At which biaxial strain in the (111) plane does SrZrO3 (cubic perovskite) have a minimum direct gap of 3.438 eV, within 0.020 eV? We answer this question with AM05 calculations in Elk 10.4.9. We first relax all structures with PBE and then carry out the calculations on them. Only the settings 0, +1, +2 and +3 % are open to us for calculations.

The search starts at 0 %, where the result is 3.567 eV.

I start at one end of the range, and the result is too high. This leaves settings on one side only. With +1 %, the value becomes 3.442 eV. With 3.442 eV at +1 %, the search reaches its target. It needs two runs.